Calculations with optB88-vdW in SIESTA 5.4.2 were made one candidate at a time to find which of 10 crystals that contain hydrogen had a density of 5.145 g/cm³, with a tolerance of 0.100 g/cm³.

Already known for all candidates was the mean atomic mass, as shown in the following table.

| candidate | structure | mean atomic mass (u) |
|---|---|---|
| BaCdFeH6 | F-43m | 35 |
| AgH2N | P4_2/ncm | 31 |
| KH | rock salt | 20 |
| H3Se2C4NO | P-1 | 22 |
| ZnCdH2F2 | Cmmm | 36 |
| KPH2SO3 | Cm | 19 |
| LiLuH2F2 | R3m | 37 |
| LaHO | Fddd | 52 |
| MgHgHF3 | Cmcm | 47 |
| CoH2O2 | P-3m1 | 19 |

For crystals that contain hydrogen, earlier work had found that the density tended to be higher when the mean atomic mass was higher. This served as a guide in choosing candidates.

1. The first crystal calculated was KPH2SO3. Its density came out at 2.267 g/cm³.
2. The result fell short of the target, and a candidate with a higher mean atomic mass was chosen, LiLuH2F2 at 37 u. This gave 5.086 g/cm³.

This crystal matched the target, and the search was complete after two runs.